# Searching films that contain silicon for a target ionisation energy

The task is to find, among 16 films that contain silicon, one with an ionisation energy of 8.51 eV (within 0.20 eV). Candidates are calculated one by one using r2SCAN in VASP.

For reference, the table below gives the band gap of the candidates, taken from earlier calculations.

```json
[
  {"candidate": "Si3Cl(111)", "crystal structure": "–", "film": "9 Å, H-capped, Cl at the surface", "band gap (eV)": 1.15},
  {"candidate": "Mg2Si(111)", "crystal structure": "antifluorite", "film": "14.6 Å", "band gap (eV)": 0.71},
  {"candidate": "GaSiO3(11-20)", "crystal structure": "P-31m", "film": "9.4 Å", "band gap (eV)": 3.93},
  {"candidate": "ZnSiAsP(010)", "crystal structure": "Cc", "film": "3.9 Å", "band gap (eV)": 1.52},
  {"candidate": "Si2N2O(010)", "crystal structure": "Cmc2_1", "film": "11.1 Å", "band gap (eV)": 3.69},
  {"candidate": "SiGe4(100)", "crystal structure": "C2/m", "film": "5.7 Å, H-capped", "band gap (eV)": 2.02},
  {"candidate": "SiC(11-20)", "crystal structure": "wurtzite", "film": "4.6 Å, H-capped", "band gap (eV)": 4.10},
  {"candidate": "ZnSiP2(110)", "crystal structure": "I-42d", "film": "7.6 Å", "band gap (eV)": 1.15},
  {"candidate": "SiN2(001)", "crystal structure": "Pa-3", "film": "4.4 Å", "band gap (eV)": 3.54},
  {"candidate": "SiGe2Sn(110)", "crystal structure": "I-42d", "film": "8.4 Å, H-capped", "band gap (eV)": 1.40},
  {"candidate": "Zr2TaSiC4(11-20)", "crystal structure": "P3m1", "film": "6.8 Å", "band gap (eV)": 0.22},
  {"candidate": "SiO2(100)", "crystal structure": "P4_12_12", "film": "10.1 Å", "band gap (eV)": 3.04},
  {"candidate": "Si2Ge2F(0001)", "crystal structure": "–", "film": "13 Å, H-capped, F at the surface", "band gap (eV)": 0.75},
  {"candidate": "Li2SiO3(110)", "crystal structure": "Cmc2_1", "film": "9.2 Å", "band gap (eV)": 5.04},
  {"candidate": "HfSiO4(010)", "crystal structure": "Cmmm", "film": "16.4 Å", "band gap (eV)": 2.01},
  {"candidate": "Rb2SiF6(110)", "crystal structure": "Fm-3m", "film": "6.1 Å", "band gap (eV)": 7.66}
]
```

For films that contain silicon, the band gap and the ionisation energy have mostly risen together in earlier results. So we pick candidates with that in mind. We start with Mg2Si(111) and get 3.35 eV. The result is too low. We move to Rb2SiF6(110), whose band gap is larger at 7.66 eV, and get 8.46 eV. This is the one. No further candidates are needed.